## A screen of crystals that contain cobalt by volume per atom

This page records a search among 9 crystals that contain cobalt for a volume per atom of 19.4 Å³ (tolerance 0.3 Å³). Each candidate was calculated individually with PBE as implemented in VASP 6.6.1. For every candidate, the mean atomic mass is known beforehand and given below.

| candidate | mean atomic mass (u) |
|---|---|
| YMn3Co (R-3m) | 62.5 |
| Ba2Ga3Co (Fmmm) | 90.5 |
| Cr4Ga7Co4 (I4/mmm) | 62.1 |
| CoNiSn2 (Pnnm) | 88.8 |
| CoF2 (P4_2/mnm) | 32.3 |
| LiCoPO4 (Pnma) | 23.0 |
| YCo4Ge6 (I-42m) | 69.1 |
| FeCo5Pt6 (Cmmm) | 126.7 |
| Ti2Co12P7 (P-6) | 48.6 |

For crystals that contain cobalt, earlier results indicate that the volume per atom is mostly larger where the mean atomic mass is higher. The choice of candidates follows this tendency.

A first calculation on Cr4Ga7Co4 yields 14.0 Å³. As the result falls short of the target, the search moves to a higher mean atomic mass. The next candidate, Ba2Ga3Co (90.5 u), yields 27.7 Å³. Linear estimate from the last two points: target at a mean atomic mass of about 73.3 u. Closest remaining candidate: YCo4Ge6, at 69.1 u. Result: 15.5 Å³. To raise the result, a candidate with a higher mean atomic mass is needed. CoNiSn2, at 88.8 u, gives 17.4 Å³. The search ends here without a match. Going by the results so far and the rule that guided the search, the wanted crystal should have a mean atomic mass between 88.8 u and 90.5 u, but none of the untried candidates falls in that range. The closest result was that of CoNiSn2, at 17.4 Å³.